We are looking for a crystal among 11 films with (010) faces with a work function of 3.9 eV, give or take 0.1 eV. Each candidate is calculated in turn with WC in SIESTA.

From previous calculations, we already know the mean nearest-neighbour distance of every candidate. They are listed below.

| candidate | crystal structure | film | mean nearest-neighbour distance (Å) |
|---|---|---|---|
| GaInPd(010) | – | 7 Å, Ga at the surface | 2.698 |
| InSn(010) | – | 10 Å, In at the surface | 3.205 |
| PdS2(010) | Pbca | 8.4 Å | 2.164 |
| InPdSn(010) | – | 7 Å, Sn at the surface | 2.833 |
| ZrMoP2(010) | Imm2 | 6.8 Å | 2.498 |
| Pt2Si(010) | Pnma | 7.3 Å | 2.422 |
| CsK4(010) | C2/m | 11.0 Å | 4.337 |
| HfWO4(010) | Pmmm | 17.1 Å | 1.998 |
| TiPdSi2(010) | P2_1/m | 7.0 Å | 2.427 |
| In2CdSn3(010) | – | 10 Å, Cd at the surface | 3.095 |
| Si3Sn3S2O10(010) | – | 10 Å, S at the surface | 1.904 |

To choose among the candidates, we lean on earlier results for films with (010) faces. In those, a larger mean nearest-neighbour distance mostly came with a smaller work function.

Our first calculation is for CsK4(010). The result is 0.9 eV. Since that falls short, we go for a smaller mean nearest-neighbour distance. GaInPd(010), with a mean nearest-neighbour distance of 2.698 Å, gives 4.4 eV. From the last two results, a straight line suggests a mean nearest-neighbour distance of about 2.932 Å. Among the remaining crystals, InPdSn(010) with 2.833 Å is closest. It gives 4.1 eV. The result is above the target, so we move to a larger mean nearest-neighbour distance and try In2CdSn3(010), at 3.095 Å. It gives 3.9 eV. So this crystal matches within the tolerance, and the search stops here.